# Which strain along [010] under uniaxial stress gives YScIn2N4 (Fmmm) the density we want?

For YScIn2N4 (Fmmm), which strain along [010] under uniaxial stress gives a density of 6.539 g/cm³, within 0.007 g/cm³? I find out by running PET-OMat-S calculations in UPET 0.3.1. For this exercise, runs are possible at -1.5, 0, +1.5 and +3 % only.

Starting at 0 %, I obtain 6.630 g/cm³.

With the value too high, I look at what we know: stretching a crystal usually lowers its density. This points me to +1.5 %, and that run gives 6.585 g/cm³.

A straight line through the last two runs reaches the target at about +3.0 %. The nearest setting available is +3 %, and it gives 6.536 g/cm³.

That is within the tolerance, which ends the search.